**A search of crystals of space group R3m for a prescribed Debye temperature**

For 12 crystals of space group R3m, the Debye temperature is not yet known. The crystal that reaches 97 K, within 10 K, is located by calculating the candidates successively with PET-MAD-S 1.6 in UPET. Known in advance for all candidates is the mean atomic mass, as listed here:

| candidate | mean atomic mass (u) |
|---|---|
| TiTa2NbC4 | 68.8 |
| Sn4SeS7 | 64.9 |
| TiAlWC | 67.7 |
| CuAgBr2 | 82.8 |
| CuGeAsS | 60.8 |
| Sc2AlInN4 | 36.0 |
| In2CS | 68.4 |
| Al5Ga2As5P2 | 50.8 |
| HfZnP2 | 76.5 |
| Zr4Te3SeS4 | 79.6 |
| AlGa2InSb4 | 96.0 |
| TiNbN2 | 42.2 |

The choice follows a trend seen in earlier results for crystals of space group R3m, in which a higher mean atomic mass mostly goes with a lower Debye temperature.

The search begins with In2CS. Its Debye temperature is calculated to be 292 K.

A higher mean atomic mass is called for, as the last value was too high. For CuAgBr2, with a mean atomic mass of 82.8 u, the calculation gives 98 K.

Its value lies within the tolerance, and this crystal is accordingly the one that was sought. The search required two runs.